The question for BiAsTeSe2 (single layer) is at which biaxial strain in its plane its band gap reaches 0.743 eV, within 0.010 eV. We answer it with PBE calculations in VASP. For this study, runs are limited to -2, -1, 0, +1 and +2 %, with nothing in between.

We start at -1 % and get 0.962 eV.

That is too high, and one run does not show which way to move, so the second run goes at +1 %. It gives 0.818 eV.

A straight line through the last two runs reaches the target at about +2.0 %. The nearest available setting is +2 %, which gives 0.738 eV.

That result is within the tolerance, which wraps up the search after three runs.